Our target is a density of 5.99 g/cm³ for ReSnTe2S2 (Imm2), with a tolerance of 0.01 g/cm³. The quantity to vary is the biaxial strain in the (100) plane. Calculations are done with PET-OMat-S in UPET. Only the settings -0.5, 0, +0.5 and +1 % are available for the calculations.

We begin at 0 %. The result is 6.04 g/cm³.

The value so far is too high. We know that stretching a crystal usually lowers its density. This tells us which side to search. The next setting is +1 %, and it gives 5.94 g/cm³.

A linear estimate from the last two runs gives about +0.50 %. The nearest setting we can use is +0.5 %. There the value is 5.99 g/cm³.

This lies within the tolerance, so we are done.